Which pressure brings the extinction coefficient at 193 nm of Bi2TeO6 (Cmce) to 0.885? We accept anything within 0.020. To find out, we run r2SCAN (shifted to the HSE06 gap) in VASP. There are runs at 0, 3, 6 and 9 GPa. Those are the only settings we can use.

We start at 0 GPa. The result is 1.240. With the extreme setting yielding an excessive value in the first run, the remaining candidates all lie on a single side. The subsequent calculation at 3 GPa returns 1.214. We moved toward the target but stopped short. The next run is at 6 GPa, further on. That gives 1.099. Draw a straight line through the last two runs. It hits the target at about 11.6 GPa. The nearest setting we can use is 9 GPa, and it gives 0.893. This is close enough to 0.885. We are done, after four runs.